## Finding the thickness of a hydrogen-capped film with (10-10) faces at which GeC (wurtzite) reaches a wanted band gap

At which thickness of a hydrogen-capped film with (10-10) faces does the band gap of GeC (wurtzite) reach 2.470 eV, within 0.010 eV? We answer this with PBE calculations in the unnamed plane-wave code. Runs can be performed at 8.4, 11.3, 14.1 and 16.9 Å, but not at any intermediate setting.

Starting at 14.1 Å, we obtain 2.513 eV. That is above the target. A second run, at 11.3 Å, gives 2.583 eV and shows the direction. The result went the wrong way, so the next run is at 16.9 Å. It gives 2.473 eV. That result meets the target of 2.470 eV within the tolerance, and we stop after three runs.